Which of these 15 crystals of four elements has a minimum direct gap of 2.984 eV? We accept anything within 0.100 eV and check candidates one by one with HSE06 calculations in VASP. The geometry of each crystal comes from an earlier relaxation with r2SCAN.

For every candidate we already know the mean atomic mass, listed below.

| candidate | structure | mean atomic mass (u) |
|---|---|---|
| Al2BAsP2 | I-4m2 | 33.61 |
| ZrHfSi2O8 | Pmmm | 37.82 |
| YGaIn4N6 | Cm | 58.50 |
| Sr2HfTiO6 | Pmm2 | 49.76 |
| Al2In4Sb3As3 | C2 | 91.94 |
| Sc2Ga3InN6 | P-3m1 | 41.50 |
| ZnAlNO | Pmc2_1 | 30.59 |
| Mg3Pb3Se4S2 | P4mm | 89.54 |
| ZnCd5Te4Se2 | P3m1 | 107.98 |
| YSc2In2N5 | R-3m | 47.85 |
| LuYAl2O6 | Imm2 | 41.38 |
| ScAl2BN4 | P3m1 | 20.72 |
| Sr2ZrPbO6 | I4/m | 56.97 |
| GaIn2Sb2P | I-4m2 | 95.64 |
| AlInSbAs | P-4m2 | 84.62 |

We can use a trend from earlier results: among crystals of four elements, when the mean atomic mass goes up, the minimum direct gap mostly goes down. So when the minimum direct gap should be smaller, we pick a candidate whose mean atomic mass is higher. The first candidate is YGaIn4N6, which gives 1.652 eV. With the value below the target, ZrHfSi2O8 is tried next for its lower mean atomic mass of 37.82 u. The result is 3.606 eV. Linearly, the last two results point to a mean atomic mass near 44.40 u. The closest candidate still open is Sc2Ga3InN6 at 41.50 u, which gives 2.977 eV. This is the one, so we stop the search here.